We search 15 crystals that contain oxygen for an effective electron mass of 1.45 mₑ, within 0.05 mₑ. Each candidate needs its own calculation. These use LDA+U in SIESTA. The structures used here come from an earlier relaxation with r2SCAN. Earlier calculations give the minimum direct gap of every candidate. These values are listed below.

| candidate | structure | minimum direct gap (eV) |
|---|---|---|
| MgTiO3 | P4mm | 3.744 |
| HfSnO4 | Pnc2 | 2.843 |
| MgSnO3 | P4mm | 1.301 |
| ZrTiPb2O6 | Amm2 | 2.817 |
| GeO2 | P6_3/mmc | 2.547 |
| TiO2 | I4_1/amd | 2.706 |
| Ba2TiPbO6 | P4/mmm | 1.070 |
| SiGe3O8 | C2/m | 2.118 |
| MnCO3 | R-3c | 3.802 |
| SnPbO3 | cubic perovskite | 1.967 |
| MgZrO3 | P4mm | 2.744 |
| ZrTiPb2O6 | Pmm2 | 2.674 |
| MgZr2O5 | Cmcm | 4.313 |
| BaSnO3 | I4/m | 1.540 |
| BaZrO3 | I4/m | 3.534 |

Among crystals that contain oxygen, a larger minimum direct gap mostly goes with a larger effective electron mass. This is known from earlier results. It guides the choice of candidates. We start with Ba2TiPbO6. The result is 0.29 mₑ. The result is below the target. The next candidate should have a larger minimum direct gap. We take MgZrO3, whose minimum direct gap is 2.744 eV. It gives 0.44 mₑ. We are below the target. Next is MgZr2O5, with a larger minimum direct gap of 4.313 eV. Its result is 1.45 mₑ. This crystal meets the tolerance. The search ends after three runs.